Problem: determine the biaxial strain in the (001) plane that gives HfCoIr2Si4 (Pm) a mean nearest-neighbour distance of 2.332 Å ± 0.002 Å. Method: PBEsol, as run in VASP. The setting can take only the values -3, -1.5, 0, +1.5 and +3 %, and each run uses one of these.

The first run, at 0 %, gives 2.354 Å.

So far the value is too high. It is known that stretching a crystal usually moves its atoms apart. The search therefore moves to −3 %, with the result 2.333 Å.

Since this value is within the tolerance, no further run is needed. In total, the search took two runs.